Among 10 crystals that contain potassium, the one with an elastic constant C12 of 26 GPa, within 3 GPa, is sought. The elastic constant C12 is calculated for one candidate at a time with MACE-MPA-0 in MACE.

For each candidate, the formation energy has been obtained in earlier calculations. These values are collected in the table below.

\begin{tabular}{lrr}
\hline
candidate & structure & formation energy (eV/atom) \\
\hline
Cs2K3NaTeO2 & P-4m2 & -1.062 \\
KAs2 & cubic Laves & -0.152 \\
K2TaBiO6 & Fm-3m & -2.027 \\
KLaHf2O6 & P4/mmm & -3.452 \\
KLaZr2O6 & P4/mmm & -3.296 \\
KLaHfO4 & P4/nmm & -3.256 \\
KHf2AlO6 & Fm-3m & -2.529 \\
K6BiAs & P4/mmm & -0.302 \\
KBaZrNbO6 & F-43m & -3.001 \\
KPbBr3 & cubic perovskite & -1.350 \\
\hline
\end{tabular}

Candidates were chosen with reference to earlier results for crystals that contain potassium, which show that a higher formation energy mostly goes with a lower elastic constant C12.

The search is started with KLaHf2O6, which gives 85 GPa. This result is too high, so a crystal with a higher formation energy is taken next: Cs2K3NaTeO2, with a formation energy of -1.062 eV/atom. It gives 7 GPa. A linear estimate from the two most recent results points to a formation energy of about -1.644 eV/atom. The nearest remaining candidate is KPbBr3, with -1.350 eV/atom, for which 8 GPa is obtained. Since the value is too low, the search moves to a lower formation energy. For K2TaBiO6, with -2.027 eV/atom, 47 GPa is obtained. The search for a crystal with 26 GPa was ended after four runs. The results indicate that such a crystal should have a formation energy between -2.027 eV/atom and -1.350 eV/atom, yet the untried candidates all lie outside this range. The closest result is that of KPbBr3, 8 GPa.